**Adjusting the strain along [010] under uniaxial stress to set the volume per atom of Pt4Si3Ge (Pmc2_1)**

Let us ask at what strain along [010] under uniaxial stress the volume per atom of Pt4Si3Ge (Pmc2_1) equals 15.184 Å³, allowing a tolerance of 0.009 Å³. The answer comes from calculations with PET-OMAD-S, made in UPET. Only a discrete set of settings can be examined here, namely -2, -1, 0, +1 and +2 %.

Starting at +1 %, we find 15.233 Å³. The value so far is too high. Since stretching a crystal usually gives it more volume, the next setting lies on the side that corrects this, and it is 0 %. It gives 15.190 Å³. That is within the tolerance, and the search stops here.